### Search over isotropic strain for a target pressure in BP (zinc blende)

Goal: a pressure of -1.87 GPa (within 0.90 GPa) for BP (zinc blende), reached by changing the isotropic strain. Calculations were done with PBE in the unnamed code. Calculations could be set up at -3, -2.5, -2, -1.5, -1, -0.5, +0.5, +1, +1.5, +2 and +2.5 % and at no other settings.

The search began at -2.5 %. The result was 14.21 GPa.

Because compressing the lattice raises the pressure and the last result was too high, the next setting followed directly: +0.5 %. Its run gave -2.35 GPa. The value was within the tolerance, so we stopped after two runs.